Screening crystals of two elements for a target maximum zone-centre phonon frequency without LO shift

This search covers 11 crystals of two elements. The target maximum zone-centre phonon frequency without LO shift is 231.5 cm⁻¹, within 10.0 cm⁻¹. Candidates are calculated one after the other with r2SCAN in the unnamed code.

The candidates and their mean nearest-neighbour distance, as known from earlier calculations, are as follows.

```json
[
  {"candidate": "Si7Pb (R3m)", "mean nearest-neighbour distance (Å)": 2.384},
  {"candidate": "TiSi2 (Cmcm)", "mean nearest-neighbour distance (Å)": 2.489},
  {"candidate": "Ru2W (P-3m1)", "mean nearest-neighbour distance (Å)": 2.599},
  {"candidate": "CuW (P4/mmm)", "mean nearest-neighbour distance (Å)": 2.649},
  {"candidate": "TaSi2 (I4/mmm)", "mean nearest-neighbour distance (Å)": 2.674},
  {"candidate": "TaPt2 (I4/mmm)", "mean nearest-neighbour distance (Å)": 2.740},
  {"candidate": "NbS (NiAs type)", "mean nearest-neighbour distance (Å)": 2.524},
  {"candidate": "TiB2 (P6/mmm)", "mean nearest-neighbour distance (Å)": 1.956},
  {"candidate": "AcN (wurtzite)", "mean nearest-neighbour distance (Å)": 2.543},
  {"candidate": "PbS (rock salt)", "mean nearest-neighbour distance (Å)": 2.987},
  {"candidate": "Si7Ge (R3m)", "mean nearest-neighbour distance (Å)": 2.360}
]
```

Guide for the search: in earlier results for crystals of two elements, the maximum zone-centre phonon frequency without LO shift is mostly lower where the mean nearest-neighbour distance is larger.

1. The first candidate, TiSi2, gives 474.8 cm⁻¹.
2. Too high. So the next candidate has a larger mean nearest-neighbour distance. This is TaPt2, at 2.740 Å. Result: 179.4 cm⁻¹.
3. A straight line through the last two results puts the target at a mean nearest-neighbour distance of about 2.696 Å. Of the candidates left, TaSi2 comes nearest with 2.674 Å, and it gives 348.8 cm⁻¹.

Result: no match found. The target was 231.5 cm⁻¹. The search rule and the completed runs place the expected mean nearest-neighbour distance between 2.674 Å and 2.740 Å. None of the remaining candidates falls in that interval. Closest value: 179.4 cm⁻¹, for TaPt2.